Searching crystals with the rock-salt structure that contain germanium for a chosen mean nearest-neighbour distance

Which of 13 crystals with the rock-salt structure that contain germanium has a mean nearest-neighbour distance of 2.74 Å, within 0.02 Å? We answer this by calculating the mean nearest-neighbour distance with r2SCAN in VASP, one candidate after the other. The following table gives the known mean atomic mass of each candidate.

```
candidate  mean atomic mass (u)
HfGe                      125.6
GeAs                       73.8
GeO                        44.3
NbGe                       82.8
GeTe                      100.1
GeSb                       97.2
ZrGe                       81.9
SiGe                       50.4
GeSn                       95.7
GeC                        42.3
TiGe                       60.2
GeSe                       75.8
GeS                        52.3
```

Among crystals with the rock-salt structure that contain germanium, a higher mean atomic mass has mostly gone with a larger mean nearest-neighbour distance in earlier results, and the search uses this to choose the next candidate.

1. Our first calculation, for GeSn, gives a mean nearest-neighbour distance of 2.87 Å.
2. Since the value is too high, we pick ZrGe, whose mean atomic mass is lower at 81.9 u. The calculation gives 2.74 Å.

This is the crystal the search was looking for.